We look for a crystal among 8 crystals of space group I-42d whose Young's modulus is 73.5 GPa, to within 9.0 GPa. Each candidate is calculated in turn, using PET-OMAD-S in UPET 0.3.1.

Earlier calculations provide one volume per atom per candidate. The table lists these values.

```
candidate  volume per atom (Å³)
LiBS2                     14.48
CuInS2                    20.77
GaCuS2                    18.27
GaAgSe2                   24.31
InBN2                      9.55
SiSe2                     25.37
LiTlSe2                   26.76
GaAlN2                    10.93
```

Within crystals of space group I-42d, the volumes per atom and Young's moduli from earlier results mostly move in opposite directions. A larger volume per atom thus points to a lower Young's modulus. This guides which candidate is tried next.

The first candidate is GaAgSe2. Its Young's modulus comes out as 42.4 GPa.

Too low, so we move to a smaller volume per atom. The candidate is CuInS2, at 20.77 Å³. The calculation yields 61.0 GPa.

The target is estimated at a volume per atom of about 18.39 Å³ by a straight line through the last two points, and GaCuS2, with 18.27 Å³, is the closest remaining choice. It gives 90.1 GPa.

After three runs, the screening stops without a suitable crystal. The wanted volume per atom should lie between 18.27 Å³ and 20.77 Å³, given the results and the rule that guided the search. No candidate left to try falls inside this window. The nearest value came from CuInS2, with 61.0 GPa.